Determination of the biaxial strain in the (001) plane at which CdGe2SnO7 (C2) attains a target volume per atom

It was to be determined at which biaxial strain in the (001) plane the volume per atom of CdGe2SnO7 (C2) comes to 12.657 Å³ within 0.020 Å³. Calculations were performed with VASP 6.6.1 at the r2SCAN level. No runs can be carried out except at -2.4, -1.6, -0.8 and 0 %.

The first run, at 0 %, gave 12.960 Å³.

So far the result is too high. It is known that stretching a crystal usually gives it more volume. Accordingly, −1.6 % is chosen as the next setting, and 12.760 Å³ is obtained.

A straight line through the last two runs reaches the target at about −2.42 %. The nearest available setting, −2.4 %, was used next and gave 12.652 Å³.

This lies within the tolerance, and the search is ended.